How a crystal with a target density is picked out from crystals that contain phosphorus

The question is which of 10 crystals that contain phosphorus has a density of 5.57 g/cm³, within 0.09 g/cm³. It is answered by calculating the density of the candidates one by one, with LAK in VASP 6.6.1.

The following table lists the mean atomic mass of each candidate, which is already known.

| candidate | mean atomic mass (u) |
|---|---|
| Sr3P2O8 (R-3m) | 34.8 |
| SnPbSbP (R3m) | 119.7 |
| Ga3SbAsP (P3m1) | 72.8 |
| NbPO5 (C2/c) | 29.1 |
| CaMgHf2P4 (P4/mmm) | 68.2 |
| LaRu2P2 (I4/mmm) | 80.6 |
| Al4PN3 (Pm-3m) | 22.6 |
| MgSiAsP (R3m) | 39.6 |
| NbPO5 (P4/nmm) | 29.1 |
| Ga2PN (P4/mmm) | 46.1 |

Among crystals that contain phosphorus, a higher mean atomic mass has mostly been found together with a higher density in earlier results. The search is guided by this rule.

First, MgSiAsP is calculated, and a value of 2.88 g/cm³ is found. The value is too low. The next candidate is therefore SnPbSbP, whose mean atomic mass of 119.7 u is higher, and 5.59 g/cm³ is found for it. Since the result is close enough to the target, 5.57 g/cm³, this crystal is taken as the answer.